We look for the share of Te replaced by S that brings the lattice parameter a of CdHgTeSe (Pmm2) to 4.423 Å, with a tolerance of 0.010 Å. The calculations use PBE as implemented in VASP 6.6.1. Runs are only possible at the following settings: 0, 25, 50, 75 and 100 %.

At 100 %, the starting point, the result is 4.319 Å.

Next came 75 %, which gave 4.378 Å. It was chosen because the first run, made at the outermost setting, had produced a value that was too low, leaving only the settings on one side.

A linear estimate through the two most recent results points to about 56 %. At 50 %, the nearest setting available, we get 4.429 Å.

This meets the tolerance, and the search ends here, having taken three runs in total.